**Matching a required elastic constant C44 within a set of crystals that contain gallium**

Which of 9 crystals that contain gallium has an elastic constant C44 of 30.2 GPa, within 3.0 GPa? Candidates were calculated one at a time using PBEsol in the unnamed code.

From earlier calculations, the mean nearest-neighbour distance was available for every candidate:

| candidate | structure | mean nearest-neighbour distance (Å) |
|---|---|---|
| Ta2GaC | R3m | 2.32 |
| AlGaO3 | R3c | 1.88 |
| Na2GaInS4 | I-4 | 2.42 |
| GaIn3As2N2 | P-4m2 | 2.27 |
| AlGaIn2Se6 | P-6m2 | 2.57 |
| GaCuAg | P3m1 | 2.60 |
| Ga4GeSb2Se | I-42m | 2.51 |
| Ga3AsPN | P3m1 | 2.18 |
| Ga3In2As2P3 | R3m | 2.42 |

For crystals that contain gallium, earlier results indicated that the elastic constant C44 was mostly lower where the mean nearest-neighbour distance was larger. The search made use of this.

The initial candidate, GaIn3As2N2, yielded an elastic constant C44 of 34.9 GPa. Since the value exceeded the target, Ta2GaC was chosen for its larger mean nearest-neighbour distance of 2.32 Å. The result was 149.8 GPa. The rule of thumb failed for Ta2GaC, whose result moved further from the target. The mean nearest-neighbour distance was clearly not the only influence, and the search proceeded. With the result too high, the search moved to a larger mean nearest-neighbour distance: GaCuAg (2.60 Å), which gave 24.8 GPa. A straight line through the last two results put the target at a mean nearest-neighbour distance of about 2.59 Å. Of the remaining candidates, AlGaIn2Se6 came nearest (2.57 Å) and gave 29.1 GPa. The requirement was met, and no further crystals were examined.